Screening crystals of three elements by elastic constant C13

The goal here is to find, among 13 crystals of three elements, a crystal with an elastic constant C13 of 165.24 GPa, within 8.00 GPa. Each candidate is calculated separately with MACE-MPA-0 in MACE 0.3.16.

We start from the volume per atom of each candidate, which earlier calculations have already provided:

| candidate | structure | volume per atom (Å³) |
|---|---|---|
| HgCdTe2 | P4/mmm | 29.4 |
| Al3CoCu | P3m1 | 14.1 |
| InSiPb | P6_3/mmc | 25.5 |
| Ta2NbN3 | P-6m2 | 10.9 |
| TiTaC2 | P4/mmm | 10.7 |
| LuNbC2 | R-3m | 12.8 |
| BaAu4As2 | R-3m | 22.7 |
| GaBiN2 | R-3m | 13.4 |
| Al3CoAg2 | P3m1 | 15.2 |
| TaMo2N3 | P-62m | 10.3 |
| MgSiAs2 | I-42d | 24.0 |
| TaSiN2 | P3m1 | 11.2 |
| Fe8Co7Ni | P4/mmm | 11.7 |

Among crystals of three elements, earlier results suggest that the elastic constant C13 is mostly lower when the volume per atom is larger. The search makes use of this trend.

1. For Al3CoCu, the first candidate, the calculated elastic constant C13 is 75.06 GPa.
2. Since the result is below the target, we look for a smaller volume per atom. TaMo2N3, at 10.3 Å³, gives 257.98 GPa.
3. The linear estimate from the last two results is a volume per atom of about 12.2 Å³. The closest remaining candidate is Fe8Co7Ni, with 11.7 Å³, and it yields 163.46 GPa.

This crystal is the one we were looking for, so the search ends after three runs.